Selecting from crystals of three elements by formation energy

This section searches 9 crystals of three elements for a formation energy of −2.604 eV/atom, with a tolerance of 0.100 eV/atom. We compute the formation energy of one candidate after another with SevenNet-0+D3(BJ) in SevenNet 0.13.0. Earlier calculations give the volume per atom of each candidate, as the following table lists.

```
candidate     structure  volume per atom (Å³)
Hf3TiS8            P2/m                  20.6
GaIn4P5             R3m                  24.4
TiNiSn     half-Heusler                  16.9
YTaO4              C2/c                  12.4
HfSi5N8           F-43m                   9.2
Si3GeO8              C2                  14.0
WMoS4             P-6m2                  17.2
AlInO3           I4/mcm                  10.2
YNbO4            P2_1/c                  13.4
```

Earlier calculations on crystals of three elements reveal a trend: the crystals with a larger volume per atom mostly show a higher formation energy as well. The search follows this trend. We begin with YNbO4, which gives −3.070 eV/atom. This result is too low, so we turn to a crystal with a larger volume per atom: TiNiSn, whose volume per atom is 16.9 Å³. It gives −0.584 eV/atom. A linear estimate from the last two results places the target near a volume per atom of 14.1 Å³. We take Si3GeO8, the closest of those left at 14.0 Å³, and obtain −2.559 eV/atom. The result meets the target of −2.604 eV/atom, so this crystal is the one sought.